Finding the strain along [001] under uniaxial stress at which CoPt3 (Cu3Au type) reaches the wanted magnetocrystalline anisotropy per volume

The question was what strain along [001] under uniaxial stress brings the magnetocrystalline anisotropy per volume of CoPt3 (Cu3Au type) to 0.0 MJ/m³, give or take 0.1 MJ/m³. I searched for the answer with PBEsol in GPAW 26.7.0. I can't choose the setting freely. The runs can be done at -1, -0.5, 0, +0.5 and +1 % and at no other values.

My first run, at +0.5 %, gave 0.3 MJ/m³. That is too high, and from one run I couldn't tell which way to go, so I tried −0.5 % next. It gave -0.4 MJ/m³.

Following a straight line through the last two results, I expected the target near +0.07 %. So I tried 0 %, the nearest setting, and got 0.0 MJ/m³. This meets the target of 0.0 MJ/m³ within the tolerance, and I ended the search after three runs.